We screened 13 films that contain cadmium for an ionisation energy of 4.45 eV, within 0.10 eV, by calculating one candidate at a time with PBEsol in VASP.

Prior calculations supplied the band gap for the candidates, which is tabulated as follows.

```
candidate         crystal structure                     film  band gap (eV)
V2Cd2O7(110)                   C2/m                   16.3 Å            2.5
MgCdSe2(110)                 Pmn2_1                    7.6 Å            1.1
CaCdAsBr(11-20)               P-6m2                    7.2 Å            1.6
Cd5Te3Se2(100)                I-4m2                    4.5 Å            1.7
Cd2P3I(001)                    C2/c                    3.7 Å            1.2
ZnCd2HgO4(11-20)               P3m1                    5.2 Å            1.0
MgZn2CdO4(010)                    –  11 Å, Cd at the surface            0.6
CdSnP2(110)                   I-42d                    4.2 Å            1.3
Zn4CdSeS4(11-20)                R3m                    3.9 Å            2.5
CdSnBiSb(11-20)                 R3m                    4.7 Å            0.6
SrCd2Sb2(11-20)               P-3m1                    9.4 Å            0.7
Cd5SeS4(100)                   Imm2                    6.2 Å            1.7
Cd2HgF6(100)                   Immm                    7.7 Å            2.1
```

Earlier results for films that contain cadmium showed that those with a larger band gap mostly had a higher ionisation energy. This trend guided the choice of candidates. The calculation for Zn4CdSeS4(11-20), the first candidate, yielded 6.00 eV. This result was too high, so a crystal with a smaller band gap was taken next: CaCdAsBr(11-20), with 1.6 eV, gave 4.45 eV. This crystal was accordingly the one sought, and no further candidates were examined after two runs.